Calculations with G0W0@r2SCAN in VASP 6.6.1 were used to find the biaxial strain in the (11-20) plane that brought the band gap of ZnTe (P6_422) to 1.397 eV, within 0.002 eV. The calculations started from structures already relaxed with HSE06. The runs were limited to -3.6, -2.4, -1.2 and 0 %. No other settings were possible.

The series began at 0 %, with a result of 1.403 eV. The first run had used a setting at one end of the range, and its result was too high. Only settings on one side were left, so -2.4 % came next. It gave 1.364 eV. The results at -2.4 % and 0 % lay on either side of the target. A run at -1.2 %, between the two, gave 1.398 eV. That met the target within the tolerance. The search was closed after three runs. By interpolation between the runs, the setting for exactly 1.397 eV was about -1.24 %.